The aim is to find the strain along [010] under uniaxial stress at which KZr2BiO6 (Pmm2) has a minimum direct gap of 5.81 eV, to within 0.01 eV. Each run uses GLLB-SC in GPAW. All structures had been relaxed with PBE before these calculations. Only the settings 0, +1.2, +2.4 and +3.6 % can be computed.

The search begins at +1.2 %, which gives 5.92 eV. The value is above the target, but the direction of change is not yet known. At +3.6 %, a second run gives 5.81 eV. With the target at 5.81 eV, the result falls within the tolerance. The search therefore stops.